Adjusting the biaxial strain in the (001) plane to reach a set mean nearest-neighbour distance in InAs (zinc blende)

We sought the biaxial strain in the (001) plane at which the mean nearest-neighbour distance of InAs (zinc blende) reaches 2.6465 Å to within 0.0010 Å, using SevenNet-l3i5+D3(BJ) calculations in SevenNet 0.13.0. Runs are available at -3, -2, -1 and 0 % and at no other settings.

An initial calculation at 0 % returned 2.6492 Å.

It is known that stretching a crystal usually moves its atoms apart. With the current value too high, the search moved to -1 %, where the result was 2.6422 Å.

No setting met the tolerance. The target of 2.6465 Å lies between the results for -1 % and 0 %, which are neighbouring settings, but neither result is close enough. The nearer of the two is 0 %, with 2.6492 Å, and linear interpolation between them places the target at about -0.4 %.